Task: among 9 crystals that contain titanium, identify one whose effective hole mass is 0.633 mₑ to within 0.030 mₑ. The effective hole mass is obtained with optB88-vdW calculations in CP2K, one crystal at a time. For reference, earlier calculations provide the band gap of every candidate:

```json
[
  {"candidate": "PbTiO3", "structure": "I4/m", "band gap (eV)": 2.4},
  {"candidate": "BaSrTi2O6", "structure": "P4mm", "band gap (eV)": 1.8},
  {"candidate": "ZrHfTi2S8", "structure": "P2/m", "band gap (eV)": 0.3},
  {"candidate": "Ti2BrN2Cl", "structure": "Pmm2", "band gap (eV)": 0.6},
  {"candidate": "TiSeS", "structure": "I2_12_12_1", "band gap (eV)": 1.0},
  {"candidate": "BaTiS3", "structure": "P3m1", "band gap (eV)": 0.7},
  {"candidate": "TiSi2O6", "structure": "C222", "band gap (eV)": 4.1},
  {"candidate": "BaTiO3", "structure": "P4mm", "band gap (eV)": 1.7},
  {"candidate": "ZrTiPb2O6", "structure": "P4mm", "band gap (eV)": 1.8}
]
```

Earlier results suggest that, for crystals that contain titanium, a larger band gap usually comes with a larger effective hole mass, so we choose accordingly.

1. Starting with PbTiO3, the calculated effective hole mass is 1.391 mₑ.
2. Since the value exceeds the target, we choose a smaller band gap: BaTiS3 (0.7 eV), which gives 0.971 mₑ.
3. Above target, so the next candidate has a smaller band gap. This is ZrHfTi2S8, at 0.3 eV, giving 0.617 mₑ.

The result agrees with the target of 0.633 mₑ within the tolerance, so this is the crystal sought.